This section searches for the share of Mg replaced by Cd that brings the lattice parameter a of MgZnO2 (P-4m2) to 3.385 Å, to within 0.007 Å, using PBE calculations in the unnamed plane-wave code. For this question the available settings are 0, 33.3, 66.7 and 100 %. No other values can be computed.

The first run, at 100 %, gives 3.413 Å.

The first run used a setting at one end of the available range, and its result was too high. Only settings on one side of it remain, so the next run uses 33.3 %, which gives 3.336 Å.

A linear estimate from the last two results places the target near 76 %, so the next run is at 66.7 %, the closest setting. It gives 3.385 Å.

This meets the target: at 66.7 %, the result is 3.385 Å, after three runs in total.